**Protocol: the shear strain between [11-20] and [0001] needed for a target minimum optical phonon frequency of NbN (WC type)**

Using the unnamed code with HSE06, I determine at which shear strain between [11-20] and [0001] the minimum optical phonon frequency of NbN (WC type) is 509.8 cm⁻¹, to within 2.0 cm⁻¹. I can run the calculations only at the following settings: 0, +1.2, +2.4 and +3.6 %.

At 0 %, the first calculation yields 550.6 cm⁻¹.

I began at the extreme setting of the range. That result was above the target, which leaves only the settings on one side. With +2.4 % I get 525.0 cm⁻¹.

A straight line through the last two runs reaches the target at about +3.8 %. The nearest available setting is +3.6 %, which gives 509.3 cm⁻¹.

That meets the target of 509.8 cm⁻¹ within the tolerance, and the search ends after three runs.